Problem: among 9 crystals of space group C2/m that contain oxygen, find one with a shear modulus within 1 GPa of 22 GPa. Method: SevenNet-0+D3(BJ), in SevenNet, calculating one candidate after another. We start from known values. The volume per atom of each candidate has been calculated before, and the table shows the results.

| candidate | volume per atom (Å³) |
|---|---|
| ScGaCu2O4 | 11.97 |
| ScAlCu2O4 | 11.35 |
| YIn2Cu3O6 | 14.39 |
| HfNbO4 | 14.06 |
| AlInCu2O4 | 11.97 |
| ScInCu2O4 | 13.35 |
| LiLa4GaO8 | 13.35 |
| La2YCu3O6 | 17.06 |
| ScAl2Cu3O6 | 10.79 |

We can be guided by a trend seen before in crystals of space group C2/m that contain oxygen: those with a larger volume per atom mostly have a lower shear modulus.

1. Starting with ScInCu2O4, we find a shear modulus of 30 GPa.
2. Too high. We therefore choose YIn2Cu3O6, whose volume per atom is larger (14.39 Å³), and find 21 GPa.

We have found the crystal we were looking for, which ends the search.